Which of 15 crystals of space group Imm2 has a minimum direct gap of 0.730 eV, within 0.100 eV? The minimum direct gap is calculated with LDA in GPAW, one candidate at a time. The structures used here come from a prior relaxation with PBE.

The candidates and their known mean atomic masses:

```
candidate    mean atomic mass (u)
Si4SnC5                        29
Zr3Sn3N8                       53
AlGa4P5                        46
Zn3Te2Se                       88
ScTa2AlO8                      47
Al2GaAs2P                      51
ZnCd2SeS2                      72
Al2Ga2InAs5                    68
AlGa2As3                       65
YNbO4                          41
GaIn2P3                        65
AlGaInP3                       51
Mg3Zn5O8                       33
Zr3Hf3N8                       66
SrHfAl2O6                      42
```

Earlier results for crystals of space group Imm2 show that those with a higher mean atomic mass mostly have a smaller minimum direct gap. This guides the choice of candidates.

For YNbO4, the first candidate, the minimum direct gap is 3.900 eV. Above target, so the next candidate is Zn3Te2Se, with a higher mean atomic mass of 88 u. It gives 0.699 eV. The search ends with this crystal.